## Search among crystals of space group P4/mmm for a target formation energy

One candidate at a time, the formation energy of 12 crystals of space group P4/mmm is calculated with r2SCAN in VASP until one comes to −2.438 eV/atom, within 0.100 eV/atom. The mean atomic mass of each candidate is already known and is listed below.

```
candidate   mean atomic mass (u)
Cs2NaLaCl6                  64.0
La2ScAlS6                   54.2
Cs2HgPBr6                   97.7
BaGa2SnO6                   49.1
SrHfAl2O6                   41.6
NaNb4O5F                    44.9
KYZr2O6                     40.6
Al2TeS                      53.4
In2AsP                      83.9
CaSnPb2                    143.3
MnFePt6                    160.2
Al6CoNi4Pt                  54.2
```

Among crystals of space group P4/mmm, a higher mean atomic mass mostly goes with a higher formation energy, according to earlier results. The search uses this.

First calculated: Al6CoNi4Pt, at −0.720 eV/atom. This is too high, so the next candidate has a lower mean atomic mass: KYZr2O6, with 40.6 u. It gives −3.415 eV/atom. Joining the last two results by a straight line, the target corresponds to a mean atomic mass near 45.5 u. Next is NaNb4O5F, at 44.9 u, giving −2.527 eV/atom. The target value −2.438 eV/atom is met by this crystal, and the search stops.